This section describes a search among 8 crystals that contain molybdenum for one whose Fermi velocity equals 3.92 ×10⁵ m/s, within 0.09 ×10⁵ m/s. Each candidate is calculated individually with AM05 in VASP. The crystal structures used in these calculations had previously been relaxed with PBE.

Each candidate is listed below together with its mean atomic mass, which is already known.

| candidate | mean atomic mass (u) |
|---|---|
| NbMo (Cmmm) | 94.4 |
| ZrMoN2 (R-3m) | 53.8 |
| CrMoN2 (R-3m) | 44.0 |
| TiRu2Mo (P4/mmm) | 86.5 |
| TaMoN2 (R-3m) | 76.2 |
| MoC (WC type) | 54.0 |
| NbMoN2 (R-3m) | 54.2 |
| NbMoCN (P3m1) | 53.7 |

Among crystals that contain molybdenum, a higher mean atomic mass has mostly been found together with a higher Fermi velocity in earlier results, and the search is directed accordingly.

The first candidate is NbMoCN, whose Fermi velocity comes out as 3.47 ×10⁵ m/s.

This is too low, so a crystal with a higher mean atomic mass is chosen next: MoC, with a mean atomic mass of 54.0 u. It gives 5.54 ×10⁵ m/s.

The target has been exceeded, which calls for a lower mean atomic mass. The next candidate is ZrMoN2, with 53.8 u, and the result is 4.81 ×10⁵ m/s.

No candidate remains to be evaluated within the expected interval. The results obtained and the selection rule place the mean atomic mass of the wanted crystal between 53.7 u and 53.8 u, and no untried candidate lies there. The nearest value found was 3.47 ×10⁵ m/s, for NbMoCN.